Matching a target minimum direct gap within crystals that contain sulfur

Among 10 crystals that contain sulfur, we look for a minimum direct gap of 4.57 eV, within 0.08 eV, and run evGW0@r2SCAN in VASP on one candidate at a time. Before these calculations, we relax the crystal structures with r2SCAN.

The table lists the mean atomic mass of each candidate, which is already known.

```
candidate	structure	mean atomic mass (u)
Al4SeC2S	I-4	30
Ag4SiGeS6	P1	60
InCu2BS4	I-4	48
MgZn3S4	P3m1	44
BaPdS3	P6_3/mmc	68
Zn3HgS4	P3m1	66
LiInS2	I-42d	46
SiS2	C222_1	31
ZnCd3S4	P3m1	66
Zn2CdSeS2	P3m1	64
```

Earlier results for crystals that contain sulfur show that those with a higher mean atomic mass mostly have a smaller minimum direct gap. This guides the choice of candidates.

We begin with LiInS2, which gives 3.97 eV. The result falls short of the target. We therefore pick MgZn3S4, whose mean atomic mass is lower at 44 u, and obtain 4.04 eV. The value falls short, so we move to SiS2, with a lower mean atomic mass of 31 u. It returns 4.56 eV. This crystal meets 4.57 eV, and the search concludes.